# Finding the share of Bi replaced by Sb that gives Li3Bi (I4/mmm) a target band gap

The aim is to find the share of Bi replaced by Sb that brings the band gap of Li3Bi (I4/mmm) to 1.031 eV, within 0.020 eV. Each run is an HSE06@PBE calculation in GPAW. All geometries had been relaxed with r2SCAN prior to the calculations reported here. For reference, the available settings are 0, 33.3, 66.7 and 100 %, and no others.

We begin at 0 %, which gives 0.797 eV. Since the first run already used the outermost setting and fell short, only one side of the range is left to try. With 33.3 %, the value comes out at 0.911 eV. From the last two runs, a linear estimate gives roughly 68 %. The next run is at 66.7 %, the nearest available setting, with a result of 1.040 eV. The result meets the target within the tolerance, which ends the search after three runs.